The question is at which biaxial strain in the (100) plane the volume per atom of GeSnO4 (P2/c) reaches 10.19 Å³, within 0.03 Å³. I answer it with PBEsol calculations in VASP. Runs are available only at -3.6, -2.4, -1.2 and 0 %.

A first calculation at 0 % yields 10.54 Å³.

The value so far is too high. Since stretching a crystal usually gives it more volume, I moved to -2.4 %, which gave 10.28 Å³.

The straight line through the last two results meets the target at about -3.2 %. At -3.6 %, the closest setting, the result is 10.14 Å³.

No setting meets the target. The target of 10.19 Å³ lies between the results for -3.6 % and -2.4 %, which are neighbours, but neither is within tolerance. The closest is -3.6 % with 10.14 Å³. A straight line between the two results reaches 10.19 Å³ at about -3.2 %.